Finding the biaxial strain in the (0001) plane that gives GeC (R-3m) the wanted in-plane stress

This page tracks a search: what biaxial strain in the (0001) plane brings the in-plane stress of GeC (R-3m) to −5.121 GPa, to within 0.900 GPa? The calculations use MACE-MPA-0 in MACE 0.3.16. The workflow accepts only -2.4, -1.2, +1.2 and +2.4 % as settings, so the answer has to come from this list.

Our first run uses −2.4 % and returns −10.328 GPa. The current value is too low. Physics tells us that more stretching needs more tensile stress. On that basis we pick −1.2 % next and get −4.964 GPa. That is close enough to the target of −5.121 GPa, and the search ends. Interpolating between the runs, exactly −5.121 GPa lies at about −1.24 %.